At what strain along [001] under uniaxial stress does the volume per atom of TiCrN2 (P4/mmm) reach 9.001 Å³, within 0.010 Å³? This is determined by calculations with PBEsol in Quantum ESPRESSO. Calculations are possible at 0, +1.2, +2.4 and +3.6 % and at no other settings.

A first run is made at 0 %. It gives 8.927 Å³. As stretching a crystal usually gives it more volume, and the present result is too low, the setting +2.4 % lies on the appropriate side. Its run gives 9.073 Å³. A straight line through the last two runs reaches the target at about +1.2 %. The nearest setting available is +1.2 %, which gives 8.999 Å³. This is within the tolerance, and the search ends here.